We search 13 crystals of space group I-42d for one with a transverse speed of sound of 1.77 km/s (to within 0.09 km/s), calculating candidates one by one with PET-OMAD-S in UPET 0.3.1. For each candidate, the mean nearest-neighbour distance is already known from earlier calculations:

```
candidate  mean nearest-neighbour distance (Å)
LiGaS2                                    2.31
InAlN2                                    1.97
AgInTe2                                   2.77
MgSnAs2                                   2.62
In2BiAs                                   2.72
ZnSiP2                                    2.28
MgHgTe2                                   2.80
LiBS2                                     2.05
LiInS2                                    2.43
In2AsP                                    2.57
NaGaS2                                    2.40
GaAlP2                                    2.36
LiAlS2                                    2.30
```

We are guided by a trend from earlier results for crystals of space group I-42d: a larger mean nearest-neighbour distance mostly comes with a lower transverse speed of sound. We start with LiAlS2, which gives 3.21 km/s. The value is above the target. The next candidate should have a larger mean nearest-neighbour distance. In2BiAs has 2.72 Å, and it gives 1.66 km/s. Fitting a straight line to the last two results gives a mean nearest-neighbour distance near 2.69 Å. Running MgSnAs2, at 2.62 Å, yields 2.15 km/s. The search closes here with no crystal found. Based on the results and the search rule, the wanted crystal should have a mean nearest-neighbour distance between 2.62 Å and 2.72 Å. No remaining candidate lies there, and the nearest value came from In2BiAs, with 1.66 km/s.